**Choosing the biaxial strain in the (001) plane at which CaTe (rock salt) attains a required minimum direct gap**

We want the biaxial strain in the (001) plane at which CaTe (rock salt) has a minimum direct gap of 3.882 eV, within 0.030 eV. To find it, runs are made with GLLB-SC in GPAW. The geometries were not relaxed with the method used here but beforehand with PBEsol. A run may be requested at -3.6, -2.4, -1.2 and 0 %, but not at any other setting.

A first calculation at 0 % yields 4.055 eV. With the first setting already at the limit of the range and its result too high, every remaining candidate lies on one side. Next in line is −2.4 %, with a result of 3.800 eV. The last two points, joined by a straight line, reach the target at about −1.6 %. The closest available setting, −1.2 %, gives 3.933 eV. No available setting meets the tolerance. The neighbouring settings −2.4 % and −1.2 % give results on either side of 3.882 eV, and the closest is −1.2 %, at 3.933 eV. Interpolating linearly between them, the target would be reached at roughly −1.7 %.

All of the runs set out above are collected in the following table, in the order in which they were made.

```
strain (%)  minimum direct gap (eV)
0                             4.055
−2.4                          3.800
−1.2                          3.933
```